**Searching crystals of space group R-3m for a target basal-plane lattice thermal conductivity at 300 K**

We search 11 crystals of space group R-3m for a basal-plane lattice thermal conductivity at 300 K of 31.68 W/(m K) within 1.00 W/(m K), computing one candidate at a time with PET-MAD-S 1.6 in UPET 0.3.1. The table gives the mean atomic mass, already known, for every candidate.

\begin{tabular}{lr}
\hline
candidate & mean atomic mass (u) \\
\hline
YOF & 41.30 \\
KLaO2 & 52.50 \\
KBiS2 & 78.05 \\
MgO & 20.15 \\
LiAlO2 & 16.48 \\
MgPbSe2 & 97.36 \\
SiSn & 73.40 \\
KYO2 & 40.00 \\
HfGe5N8 & 46.69 \\
Ga3AlN4 & 36.52 \\
SiGe5N8 & 35.95 \\
\hline
\end{tabular}

Among crystals of space group R-3m, those with a higher mean atomic mass mostly have a lower basal-plane lattice thermal conductivity at 300 K in earlier results, and this guides our choice. You start with YOF, which gives 7.48 W/(m K). The result lies below the target. You move to a lower mean atomic mass and pick LiAlO2 (16.48 u), which yields 31.63 W/(m K). That matches the target of 31.68 W/(m K), and the search ends after two runs.